At which pressure does the c-axis Drude plasma energy of NbSiAs (P4/nmm) come to 2.166 eV, within 0.020 eV? Calculations with PBEsol, carried out in the unnamed plane-wave code, are used to answer this. Calculations can be carried out only at the following settings: 0, 2, 4 and 6 GPa.

A first run is made at 6 GPa. It gives 2.304 eV. The first run, at the extreme setting, gave a value that was too high, which leaves only one direction open. The run at 2 GPa comes next and yields 2.064 eV. The straight line through the two most recent results meets the target at roughly 3.7 GPa. At 4 GPa, the nearest setting available, the result is 2.162 eV. The target is thus met within the tolerance, and the search concludes after three runs.

The following table records each of the runs described above, in the order in which they were made.

| pressure (GPa) | c-axis Drude plasma energy (eV) |
|---|---|
| 6 | 2.304 |
| 2 | 2.064 |
| 4 | 2.162 |